I tried to determine the biaxial strain in the (10-10) plane at which ZnCdTeSe (R3m) reaches a volume per atom of 29.15 Å³, allowing a deviation of 0.06 Å³. All runs were done with PBE in the unnamed code. Runs were possible only at -3.6, -2.4, -1.2 and 0 %, so I had to choose from these values.

At 0 %, where I began, the value came out as 29.59 Å³. The value so far was too high. Since stretching a crystal usually gives it more volume, I moved to -2.4 %, which gave 28.79 Å³.

I drew a straight line through my last two results, which crosses the target near -1.3 %. The nearest setting available was -1.2 %, giving 29.19 Å³. That is close enough to the target of 29.15 Å³, and the search ended after three runs.

I have collected every run in the following table, keeping the order in which they were done.

| strain (%) | volume per atom (Å³) |
|---|---|
| 0 | 29.59 |
| -2.4 | 28.79 |
| -1.2 | 29.19 |